The question considered here is the biaxial strain in the (0001) plane at which LaAlO3 (R-3c) attains a band gap of 3.408 eV, with a tolerance of 0.030 eV. Calculations with PBEsol, carried out in FLEUR MaX-R8.1, are used to answer it. The crystal structures had been relaxed with r2SCAN beforehand. Calculations are available only at -4.5, -3, -1.5 and 0 %.

A first calculation at 0 % yields 3.770 eV. A value that is too high at the very edge of the range leaves only one direction open. Accordingly, -3 % is tried next, with a result of 3.400 eV. The result meets the target of 3.408 eV within the tolerance, so the search stops after two runs.